The search covers 17 crystals of space group Cmc2_1. Target: a minimum direct gap of 5.3 eV, within 0.2 eV. Each run is one r2SCAN calculation in the unnamed code for one candidate.

We already know the mean nearest-neighbour distance of every candidate from earlier calculations. Here they are.

\begin{tabular}{lr}
\hline
candidate & mean nearest-neighbour distance (Å) \\
\hline
HC2N3 & 1.3091 \\
Ge2As2O & 2.0581 \\
Ag2SnSeS2 & 2.4670 \\
Mg2AsN3 & 1.8747 \\
Ba2MgAs2 & 2.9343 \\
Cd3TeSe2 & 2.6896 \\
MgCd2S3 & 2.4808 \\
ScTaO4 & 1.9512 \\
ZnPbF4 & 2.0787 \\
Ge2N2O & 1.7836 \\
Hf2N2O & 1.9781 \\
Ga3AsN2 & 2.0501 \\
Ga2BP3 & 2.1069 \\
Mg2ZnSe2S & 2.4209 \\
Ba2YInTe5 & 3.0278 \\
MgZn2Te3 & 2.6716 \\
MgCd2Se3 & 2.6011 \\
\hline
\end{tabular}

In crystals of space group Cmc2_1, mean nearest-neighbour distance and minimum direct gap mostly move in opposite directions: a larger mean nearest-neighbour distance goes with a smaller minimum direct gap. Earlier results show this, and we use it here. The search begins with Ga3AsN2, which gives 1.8 eV. Since the result is too low, we choose a crystal with a smaller mean nearest-neighbour distance. This is HC2N3, at 1.3091 Å. Its result is 5.4 eV. This is the crystal we wanted. It took two runs.